Calculations with PBE+D3(BJ) in SIESTA 5.4.2 were used to find at which biaxial strain in the (0001) plane the strain normal to the plane of Al2O3 (R-3c) came to 1.2 %, within 0.2 %. Only the settings -3, -1.5, +1.5 and +3 % were open to calculation.

At +3 %, the starting point, the result was -1.4 %.

-1.5 % was tried next and gave 0.7 %. It had been chosen because the value was too low and because a crystal that is stretched in a plane usually gets thinner across it.

The straight line through the two most recent results crossed the target near -2.6 %. At -3 %, the nearest available setting, the result was 1.5 %.

Neither -3 % nor -1.5 % gave a result within the tolerance, although the two settings were neighbours and their results enclosed the target of 1.2 %. Of the two, -3 % was closer, with 1.5 %. The target would have been reached at about -2.4 % on a straight line between them.